# Which pressure gives SrAs2O6 (P-31m) the minimum direct gap we want

So for SrAs2O6 (P-31m), we're looking for the pressure where the minimum direct gap comes out at 6.79 eV, within 0.02 eV. The runs are GLLB-SC, done in GPAW. Structures first, then these numbers. The structures were relaxed with LDA. We can't pick any setting we like. We can run at 0, 2, 4 and 8 GPa, and only there.

Start with 8 GPa. It comes out at 7.09 eV. Too high at the extreme setting. So we can drop that end and look only the other way. 4 GPa is next. The result is 6.91 eV. Draw a straight line through the last two runs. It hits the target at about 1.3 GPa. The nearest setting we can use is 2 GPa. There we get 6.80 eV. That is close enough to 6.79 eV. The search is done after three runs.